The aim is the pressure at which HgCdTe2 (P-4m2) has a lattice parameter c of 6.3189 Å (tolerance 0.0090 Å). Runs were done with PBEsol in VASP. Only 0, 1, 2, 3 and 4 GPa can be run, and nothing in between.

I began at 2 GPa and got 6.3986 Å.

The value so far is too high. Since pressure usually shortens the lattice parameters, the next setting to try is 4 GPa, which gives 6.3140 Å. That is within the tolerance of the target, so the search stops here after two runs.